For Ti3TaSi8 (Amm2), we search for the share of Si replaced by Sb that yields a lattice parameter b of 3.623 Å within 0.004 Å, running PBE calculations in VASP 6.6.1. Runs are available at 0, 4.17, 6.25 and 12.5 % and at no other settings.

At 6.25 %, the first calculation yields 3.594 Å.

The first value is too low, but the way up is not yet clear. A run at 12.5 % gives 3.626 Å. This meets the target of 3.623 Å within the tolerance, so no further runs are needed.